Calculations with BLYP in Quantum ESPRESSO were made for one candidate after another, to find among 10 crystals that contain phosphorus one with a minimum direct gap of 2.3 eV within 0.1 eV. The crystal structures had been relaxed beforehand with PBEsol. The mean atomic mass was already known for every candidate, as listed below.

```
candidate  structure  mean atomic mass (u)
NiSi3P4        I-42m                  33.4
NaPF6            R-3                  21.0
LiZnPS4          I-4                  33.1
Al4AsP3          R3m                  34.5
AlTlP2           R3m                  73.3
Ag5PS4Cl2       Amm2                  64.1
LiZnPTe4         I-4                  87.7
NbPO5         P4/nmm                  29.1
Ba2PCl          R-3m                  85.3
LiZnPSe4         I-4                  59.9
```

In earlier results for crystals that contain phosphorus, those with a higher mean atomic mass had mostly shown a smaller minimum direct gap. The candidates were selected on this basis. LiZnPS4 was calculated first and gave 3.1 eV. This was too high, so a crystal with a higher mean atomic mass came next: Al4AsP3, with 34.5 u. It gave 2.4 eV. This crystal was the one sought, and no further candidates were examined.